# Tuning the volume per atom of HfTiN (Cmmm) by strain along [010] under uniaxial stress

The strain along [010] under uniaxial stress is varied until the calculated volume per atom of HfTiN (Cmmm) comes within 0.010 Å³ of 13.400 Å³. All runs use PET-OMAD-S in UPET. The setting can take only the values -3, -2, -1 and 0 %, and no others are available for calculation.

The initial run is made at −3 % and gives 13.328 Å³.
At this stage the result was too low. It is known that stretching a crystal usually gives it more volume. Accordingly, the search moved to −2 %, where the calculated value was 13.396 Å³.
This result lies within the tolerance, and the search ended.